The question is at which biaxial strain in the (001) plane the in-plane stress of GaAlSb2 (Cm) reaches 0.811 GPa, within 0.200 GPa. Calculations with PET-OMAD-S in UPET answer it. The only settings that can be computed are -2, -1, +1 and +2 %.

The search starts at +2 %. The result is 1.590 GPa. The last value was too high. It is known that more stretching needs more tensile stress. We therefore try -1 %. With this setting the result is -1.016 GPa.

A linear estimate from the last two runs puts the target near +1.1 %. The closest setting that can be used is +1 %. The run there gives 0.841 GPa. This is within the tolerance of the target. The search stops here.

The table below gives each run in turn. The sequence matches the order of the work.

| strain (%) | in-plane stress (GPa) |
|---|---|
| 2 | 1.590 |
| -1 | -1.016 |
| 1 | 0.841 |